## Maximum zone-centre phonon frequency without LO shift of crystals of space group Pm: search for a target value

Which of 11 crystals of space group Pm has a maximum zone-centre phonon frequency without LO shift of 255.87 cm⁻¹, within 10.00 cm⁻¹? The maximum zone-centre phonon frequency without LO shift is calculated with PET-OMat-S in UPET, one candidate at a time.

For each candidate, the mean atomic mass is known in advance:

```
candidate    mean atomic mass (u)
Hf3Ti2WN6                      75
TiCoNi2Si4                     42
In2Hg3Pt3                     177
In2Ni4CuAg                     79
Ni2PdRuGe4                     77
Ga2In2As3N                     76
Zr3NiSi4                       56
Ni2PtSi2Ge                     74
IrRu7Si6Ge2                    76
Mn3PtIrMo3                    105
InCuAg4Sn2                    106
```

Among crystals of space group Pm, a higher mean atomic mass has mostly gone with a lower maximum zone-centre phonon frequency without LO shift in earlier results. The search uses this to pick the next candidate.

The first candidate is IrRu7Si6Ge2, with a maximum zone-centre phonon frequency without LO shift of 406.23 cm⁻¹.

The result exceeds the target. InCuAg4Sn2, whose mean atomic mass is higher at 106 u, follows and gives 148.65 cm⁻¹.

By a straight line through the two latest results, the target lies near a mean atomic mass of 94 u. The nearest remaining candidate is Mn3PtIrMo3, with 105 u, which gives 260.66 cm⁻¹.

This crystal satisfies the target, and no further candidates are needed.